Using PBE in VASP 6.6.1, we look for the biaxial strain in the (001) plane at which the mean nearest-neighbour distance of LiZrCuS3 (Cmcm) equals 2.411 Å to within 0.001 Å. Only the settings 0, +0.75, +1.5 and +2.25 % can be computed, and the search is restricted to these values.

Our starting point is +0.75 %, which gives 2.418 Å. The result so far is too high, and stretching a crystal usually moves its atoms apart. On that basis the search continues with 0 %, which returns 2.411 Å. The result lies within the tolerance, which completes the search after two runs.